At which strain along [0001] under uniaxial stress does LaRu3Si2 (P6/mmm) attain a transverse strain of 1.25 %, within a tolerance of 0.10 %? Calculations with MACE-MPA-0 in MACE 0.3.16 are used to answer this. The set of admissible settings is restricted to -3, -1.5, +1.5 and +3 %.

A first calculation is carried out at +3 %. It gives -1.27 %. The present value is too low. As a crystal that is stretched in one direction usually shrinks across it, the appropriate next setting is +1.5 %. The calculation at this setting gives -0.64 %.

On a linear estimate from the last two runs, the target lies near -3.0 %. The closest setting available is -3 %, and the result there is 1.25 %. This is sufficiently close to 1.25 %, and the search concludes at this point.

The following table records every run described above, in the order of execution.

```
strain (%)  transverse strain (%)
3                           -1.27
1.5                         -0.64
-3                           1.25
```